The aim is to find the biaxial strain in the (010) plane for which PbCl2 (Pnma) has a volume per atom of 27.05 Å³, with a tolerance of 0.04 Å³. Each run is a calculation with PET-MAD-S 1.6 in UPET. Keep in mind that runs exist for 0, +0.75, +1.5 and +2.25 % only.

The search begins with a run at 0 %. The result is 26.83 Å³.

We know that stretching a crystal usually gives it more volume. With the value too low, the next run uses +0.75 % and gives 27.06 Å³.

That is close enough to the target of 27.05 Å³, and the search ends after two runs.